# Minimum direct gap across crystals of space group P3m1: search for a target value

Using VASP with PBE, candidates from 13 crystals of space group P3m1 are calculated one by one until one has a minimum direct gap of 3.04 eV within 0.10 eV.

Each candidate's mean atomic mass is known in advance and listed below.

\begin{tabular}{lr}
\hline
candidate & mean atomic mass (u) \\
\hline
Mg4TeSe2S & 51.85 \\
SnC & 65.36 \\
Al7GaN8 & 23.17 \\
ZnPb2S3 & 95.99 \\
WMoTeO9 & 45.95 \\
Al4Sb3As & 68.52 \\
Mg3Zn3TeS5 & 46.41 \\
MgSnTeSe & 87.40 \\
YScAl2O6 & 28.38 \\
CdPb2SeS2 & 111.65 \\
Zn3Cd2Hg3S8 & 79.95 \\
LaY2AlO6 & 43.97 \\
YAlInN3 & 45.45 \\
\hline
\end{tabular}

The choice is guided by earlier results for crystals of space group P3m1: where the mean atomic mass is higher, the minimum direct gap is mostly smaller. Starting with Al4Sb3As gives 0.22 eV. Too low. Turning to a lower mean atomic mass, the next candidate is Al7GaN8 (23.17 u), which gives 3.36 eV. Linear estimate: a mean atomic mass near 27.79 u. The closest remaining candidate is YScAl2O6 at 28.38 u, which yields 2.98 eV. This crystal is the one sought, matching 3.04 eV. The search ends after three runs.